# Finding the biaxial strain in the (11-20) plane that gives Ta3SnS6 (P6_3/mcm) a target density

For Ta3SnS6 (P6_3/mcm), the biaxial strain in the (11-20) plane is varied until the density comes to 6.636 g/cm³ within 0.020 g/cm³. Runs use SevenNet with SevenNet-0. Calculations can be run at -2, -1, 0, +1 and +2 % and at no other settings.

Starting at 0 %, the result is 6.545 g/cm³. The value is too low, and stretching a crystal usually lowers its density. The next setting is therefore -2 %, with a result of 6.729 g/cm³. The last two runs give a linear estimate of about -1.0 %, so the next run is at -1 %, the nearest available setting. It gives 6.633 g/cm³. Result at -1 %: 6.633 g/cm³. This meets the target, and the search ends after three runs.